The question is at which biaxial strain in the (0001) plane the volume per atom of ZrSeS (P3m1) comes to 25.14 Å³, within 0.05 Å³. It is settled by PET-MAD-S 1.6+D3(BJ) calculations run in UPET. The settings open to us are limited to 0, +1, +2 and +3 %.

Starting at 0 %: 24.07 Å³.

Current result too low, and stretching a crystal usually gives it more volume, so the search moves to +2 %. Result: 24.80 Å³.

Following a straight line through the last two runs, about +2.9 % should hit the target. At +3 %, the nearest setting available, the result is 25.15 Å³.

The search ends with this run, as the result lies within the tolerance.